The aim is to find which of 12 crystals that contain zirconium has a bulk modulus of 59.3 GPa, to within 7.0 GPa. The bulk modulus is calculated for one candidate at a time with GFN1-xTB in tblite.

Earlier calculations give the following values of mean nearest-neighbour distance for the candidates.

```
candidate	mean nearest-neighbour distance (Å)
ZrTaW2S8 (Pmm2)	2.4322
Zr2AuSe4 (spinel)	2.6190
ZrSi4GeN8 (Pm)	1.7751
ZrTi5C2N2 (C2)	2.0491
Zr3HfSe7S (C2)	2.5874
ZrSi5N8 (Pm)	1.7740
Zr2CuSe4 (spinel)	2.5400
ZrSi4GeN8 (P1)	1.7754
ZrWSe3S (P3m1)	2.5607
ZrTi4N5 (R-3m)	2.0942
ZrTi6N7 (C2/m)	2.0351
ZrSe2 (Pca2_1)	2.6598
```

Previous results show a tendency, within crystals that contain zirconium, for a larger mean nearest-neighbour distance to go with a lower bulk modulus. This informs the order in which candidates are examined.

First to be calculated is ZrSi4GeN8 (Pm), with a bulk modulus of 126.2 GPa. This is too high, so a crystal with a larger mean nearest-neighbour distance comes next: ZrTi4N5, whose mean nearest-neighbour distance is 2.0942 Å. It gives 236.0 GPa. The rule of thumb fails for ZrTi4N5, whose result lies further from the target, so the mean nearest-neighbour distance cannot be all that matters. The search continues from here. Since the result is above the target, Zr2AuSe4 is chosen next for its larger mean nearest-neighbour distance of 2.6190 Å. Its result is 74.6 GPa. The result lies above the target. The next choice, ZrSe2, has a larger mean nearest-neighbour distance of 2.6598 Å and gives 63.0 GPa. That matches the target of 59.3 GPa to within tolerance, so this crystal is the one sought, found after four runs.